Adjustment of pressure to set the maximum zone-centre phonon frequency without LO shift of MoC (WC type)

Problem: find the pressure at which the maximum zone-centre phonon frequency without LO shift of MoC (WC type) reaches 604 cm⁻¹ within 2 cm⁻¹. The maximum zone-centre phonon frequency without LO shift is calculated with RPBE in SIESTA 5.4.2. Only the settings 0, 3, 6, 9 and 12 GPa can be computed.

At 0 GPa the calculation yields 590 cm⁻¹. An extreme setting was used first and gave a value below the target. The search is thus confined to the settings on the opposite side, of which 6 GPa is taken next. It yields 608 cm⁻¹. The runs at 0 GPa and 6 GPa bracket the target, so 3 GPa, lying between them, is calculated next and gives 598 cm⁻¹. The search ends without a setting within the tolerance. The neighbouring settings 3 GPa and 6 GPa give results on either side of 604 cm⁻¹. The nearest result is that of 6 GPa, 608 cm⁻¹. A straight line between the two results gives the target at approximately 4.8 GPa.